Target change in volume per atom: a search through point defects in crystals that contain tin

Among 10 point defects in crystals that contain tin, one with a change in volume per atom of -6.919 % is sought. The tolerance is 0.400 %. Calculations use r2SCAN+D3(BJ) in VASP and cover one candidate per run. Earlier calculations give the distance to the site's neighbours for every candidate. The table lists them.

```
candidate   crystal structure                      defect  mean distance to neighbours (Å)
TiSnSe2S2                P3m1  Cl-doped, cell of 24 atoms                           2.7305
Zr2Sn2SeS7               P3m1  Ga-doped, cell of 36 atoms                           2.4849
Ti2SnS6                 P-31m  Bi-doped, cell of 27 atoms                           2.6576
MgSnO2                     Pm  Al-doped, cell of 24 atoms                           1.8579
TaSn2Se4S2               P3m1  Cl-doped, cell of 36 atoms                           2.8037
GeSnSe4                  P2/m   P-doped, cell of 24 atoms                           2.4918
TiSn2S6                 P-3m1  Sb-doped, cell of 36 atoms                           2.5902
NbSn2S6                 P-3m1   P-doped, cell of 36 atoms                           2.4694
ZnSnTe2                   R3m  In-doped, cell of 28 atoms                           2.8001
TaSn2SeS5                P3m1   I-doped, cell of 36 atoms                           2.9496
```

Among point defects in crystals that contain tin, a larger distance to the site's neighbours mostly goes with a larger change in volume per atom. Earlier results show this. The search uses it as a guide.

Run 1: I-doped TaSn2SeS5. Result: 3.154 %.

The last result is too high. A crystal with a smaller distance to the site's neighbours is next. This is P-doped NbSn2S6, with a distance to the site's neighbours of 2.4694 Å. It gives -0.044 %.

Since the value is too high, Al-doped MgSnO2 follows. Its distance to the site's neighbours of 1.8579 Å is smaller. The calculation gives -12.235 %.

After three runs, the search is closed without a result. By the guiding rule and the values obtained, the wanted crystal should have a distance to the site's neighbours between 1.8579 Å and 2.4694 Å. No remaining candidate has a distance to the site's neighbours in that range. The nearest value came from Al-doped MgSnO2, at -12.235 %.